Given 11 single layers, we look for one whose electron affinity equals 4.5 eV within 0.1 eV, calculating candidates one by one with optB86b-vdW in VASP. All structures had been relaxed with PBE+D3(BJ) before these calculations were made. Values of band gap for the candidates, known from earlier calculations, are given in the table.

\begin{tabular}{lr}
\hline
candidate & band gap (eV) \\
\hline
HfS3 & 1.0 \\
Sb2Te3 & 0.8 \\
MoSe2 & 1.6 \\
ZrSe3 & 0.3 \\
SnS2 & 1.5 \\
WMoSe4 & 1.5 \\
WSeS & 1.8 \\
GaSe & 2.0 \\
TaReS4 & 1.3 \\
MoS2 & 1.8 \\
Zr2HfS6 & 1.1 \\
\hline
\end{tabular}

In earlier results for single layers, crystals with a larger band gap mostly have a smaller electron affinity. This rule, which applies to single layers, directs the search. We begin with Zr2HfS6 and obtain 5.4 eV. The result exceeds the target. We therefore choose WSeS, whose band gap is larger (1.8 eV), and obtain 3.7 eV. This is too low, so a crystal with a smaller band gap is tried next: TaReS4, whose band gap is 1.3 eV. It gives 4.5 eV. This crystal is the one sought, and the search ends.